Among 8 films that contain cadmium, the goal is an electron affinity of 3.284 eV, within 0.030 eV. Candidates are calculated individually with WC using SIESTA 5.4.2. Before these calculations, the structures had been relaxed with a different method, PBE.

The band gap values below come from earlier calculations, one for each candidate.

| candidate | crystal structure | film | band gap (eV) |
|---|---|---|---|
| MgZnCdTe3(11-20) | P3m1 | 9.1 Å | 1.92 |
| Cd3Hg2Te4Se(100) | I-4m2 | 9.3 Å | 1.06 |
| MgCd4TeS4(100) | I-4m2 | 8.6 Å | 1.26 |
| ZnCdTe2(11-20) | P3m1 | 4.5 Å | 2.66 |
| Mg2ZnCdO4(010) | Cm | 6.7 Å | 1.81 |
| MgCd2Te2Se(11-20) | P3m1 | 4.5 Å | 2.49 |
| CdZnS2(11-20) | R3m | 4.0 Å | 2.69 |
| AlInCdO4(11-20) | R3m | 6.7 Å | 1.19 |

Earlier results for films that contain cadmium suggest that a larger band gap usually goes with a smaller electron affinity, and we use that to guide the choice.

1. Starting with MgCd4TeS4(100), the calculated electron affinity is 3.945 eV.
2. This is too high. Going to a larger band gap leads to MgZnCdTe3(11-20), at 1.92 eV, which gives 3.614 eV.
3. The linear estimate from the last two results is a band gap of roughly 2.58 eV. ZnCdTe2(11-20), with 2.66 eV, is the closest of those left, and its result is 3.038 eV.
4. Fitting a straight line to the last two results suggests a band gap of about 2.34 eV. Among the remaining candidates, MgCd2Te2Se(11-20) (2.49 eV) is nearest, and it gives 3.268 eV.

With this result the crystal counts as a match for 3.284 eV, and no further candidates need to be checked.